To locate the isotropic strain that brings the pressure of SrTiO3 (cubic perovskite) to −9.78 GPa (tolerance 0.60 GPa), we carried out a series of LDA calculations with the unnamed code. Calculations are available only at the following settings: +0.6, +1.2, +1.8, +2.4 and +3 %.

The search started at +3 % with a result of −14.75 GPa.

Because compressing the lattice raises the pressure, a value that is too low indicates on which side the target lies. The next run was therefore made at +2.4 % and yielded −12.30 GPa.

A linear estimate from the last two results places the target near +1.78 %. At the closest available setting, +1.8 %, we obtain −9.61 GPa.

The tolerance is thus satisfied, and the search terminates after three runs.

All of the calculations discussed in this section are listed below in the order of execution.

```
strain (%)  pressure (GPa)
3                   −14.75
2.4                 −12.30
1.8                  −9.61
```